Which of 12 crystals that contain silicon has a band gap of 4.390 eV, within 0.200 eV? We calculate the band gap for one candidate at a time, using PBEsol+D3(BJ) in GPAW 26.7.0. The structures used here come from an earlier relaxation with PBE.

The mean atomic mass of each candidate is already known. It is listed below.

```
candidate,mean atomic mass (u)
Si2GeN4 (Cc),26.4
SiGeO4 (C222_1),27.5
Si4GeSnP8 (Pm),39.4
Mg2Zn2SiGeO8 (Imm2),29.1
MgZnSi2O6 (R3),24.2
MgSiN2 (Pna2_1),20.1
SiGeP8C4 (P-43m),28.3
Si2GeN4 (P2_1/m),26.4
Si5Ge3SnC3 (P3m1),42.8
Si4GeSnAs8 (Pm),64.5
MgZnSiO4 (Imma),26.0
ZnAg2SiSe4 (I-4),78.1
```

The choice was guided by earlier results for crystals that contain silicon. In that group, those with a higher mean atomic mass mostly have a smaller band gap.

We start with Si5Ge3SnC3. The result is 0.000 eV. The value is too low, so the next crystal needs a lower mean atomic mass. We try MgZnSi2O6 (24.2 u) and get 4.266 eV. This is within the tolerance of the target. So this is the crystal we were looking for.